Which of 11 crystals that contain aluminium has an effective hole mass of 1.4 mₑ, to within 0.1 mₑ? Calculations with LDA (VWN) in FLEUR, one candidate at a time, answer this. Before these calculations, all structures had been relaxed using PBE.

Earlier calculations give the following band gaps for the candidates.

| candidate | structure | band gap (eV) |
|---|---|---|
| LiAlO2 | R-3m | 6.1 |
| Sc5Al3N8 | Pm | 0.4 |
| AlGa2As3 | Imm2 | 0.5 |
| YAlInN3 | P3m1 | 1.5 |
| Al3As2P | I-4m2 | 1.4 |
| GaAlP2 | P-4m2 | 1.5 |
| YAlGaN3 | P3m1 | 1.0 |
| AlInP2 | P-4m2 | 1.4 |
| Li3Al2GaO6 | C2/m | 4.9 |
| Al4SbAs3 | P-43m | 0.6 |
| YAlN2 | P4/mmm | 0.3 |

Earlier results for crystals that contain aluminium show that those with a larger band gap mostly have a larger effective hole mass, which guides the choice.

A first calculation, for YAlGaN3, yields an effective hole mass of 0.6 mₑ.

The value falls short of the target, which points to a larger band gap. The next candidate is Li3Al2GaO6, with 4.9 eV, giving 1.4 mₑ.

This crystal is the one sought, which ends the search after two runs.